The task is to find which of 10 crystals of two elements has a longitudinal speed of sound of 6.82 km/s, to within 0.10 km/s. The longitudinal speed of sound is calculated for one candidate at a time with HISS in the unnamed code.

The candidates and their known mean atomic masses are listed below.

```
candidate	mean atomic mass (u)
Lu2C (R-3m)	120.65
Al2Ru (Cmcm)	51.68
NiMo3 (Pm-3n)	86.64
AlAg (WC type)	67.43
ScCo (CsCl type)	51.94
Ta5Nb (R-3m)	166.28
Al2Co (antifluorite)	37.63
NiSi2 (fluorite)	38.29
ScCu (CsCl type)	54.25
In2Rh (antifluorite)	110.85
```

Among crystals of two elements, a higher mean atomic mass has generally gone with a lower longitudinal speed of sound in earlier results, and the search is steered accordingly. We began with AlAg, which gives 4.78 km/s. This is below the target, so a crystal with a lower mean atomic mass was chosen next: Al2Co, whose mean atomic mass is 37.63 u. It gives 6.86 km/s. The result lies within tolerance of the target of 6.82 km/s, so the search closes with this crystal.